### Screening point defects in crystals that contain nitrogen for a target change in volume per atom

The question here is which of 11 point defects in crystals that contain nitrogen has a change in volume per atom of 1.1 %, within 0.1 %, where the change in volume per atom is calculated with PBE in ABINIT 10.8.3 one candidate at a time. Earlier calculations already give the distance to the site's neighbours of each candidate, as listed in the table below.

```
candidate   crystal structure                                        defect  mean distance to neighbours (Å)
AlGa5PN5                 P3m1                                         20% O                            2.068
AlIn2N3                 P-3m1                                        25% Sn                            2.343
ScAlGaN3                 P3m1                    Zr-doped, cell of 24 atoms                            2.225
Al2PN                     R3m                                        25% Si                            1.770
Al2Ga4PN5                P3m1                                         20% O                            1.989
ZrN                    I4/mmm  25% C, −3% biaxial strain in the (001) plane                            2.252
ZrTiVN3                 P-3m1                                       16.7% S                            2.655
AlGa2PN2                   Cm                                        25% Zn                            2.158
Al4Ga4P3N5                 Pm                                         20% C                            2.025
In4SbP2N                 Pmm2                                        25% Sn                            2.315
TaWN2                  Pmc2_1                                         25% C                            2.220
```

For point defects in crystals that contain nitrogen, earlier results suggest that the distance to the site's neighbours and the change in volume per atom mostly rise together, so those with a larger distance to the site's neighbours tend to have a larger change in volume per atom. This guides the choice.

Starting with Al4Ga4P3N5 with 20% C, the change in volume per atom is 0.6 %.

Below target. A candidate with a larger distance to the site's neighbours is taken: AlGa2PN2 with 25% Zn, distance to the site's neighbours = 2.158 Å, giving 0.2 %.

Contrary to the rule of thumb, AlGa2PN2 with 25% Zn takes us further from the target, which shows that the distance to the site's neighbours alone does not decide the outcome. We carry on from here. Because the result is too low, we choose Zr-doped ScAlGaN3 next, whose distance to the site's neighbours of 2.225 Å is larger. Its value is 0.9 %.

A straight line through the last two results puts the target at a distance to the site's neighbours of about 2.244 Å. Of the remaining candidates, ZrN with 25% C comes nearest with 2.252 Å, and it gives 1.2 %.

That matches the target of 1.1 % closely enough, and this crystal is the one the search was after.